Setting the volume per atom of KI (CsCl type) by adjusting the biaxial strain in the (001) plane

Using PBE as run in VASP, calculations are performed for KI (CsCl type) at several values of the biaxial strain in the (001) plane until its volume per atom lies within 0.10 Å³ of 41.76 Å³. Runs can be carried out only at 0, +1, +2 and +3 %, so the answer has to be found among these settings.

As a starting point, a run at 0 % yields 41.00 Å³. Stretching a crystal usually gives it more volume, as is known from physics. With the current value too low, this fixes the side on which the next setting lies, and +1 % was therefore run. Its result was 41.75 Å³. This result lies close enough to the target, so no further runs are needed.